Log: change in volume per atom of AlGaCu2O4 (P2/m) as a function of pressure

I want to find the pressure at which the change in volume per atom of AlGaCu2O4 (P2/m) reaches -4.3 %, within 0.2 %, using MACE-MPA-0+D3(BJ) calculations in MACE 0.3.16. My runs have to be done at one of 2.5, 5, 7.5 and 10 GPa.

Starting at 2.5 GPa, I get -1.6 %. My starting point was already at the end of the range, and the result there was too high. That leaves only one direction to go, so the next run was 7.5 GPa, which gave -4.3 %. Good enough: the result is within tolerance, and I made two runs in total.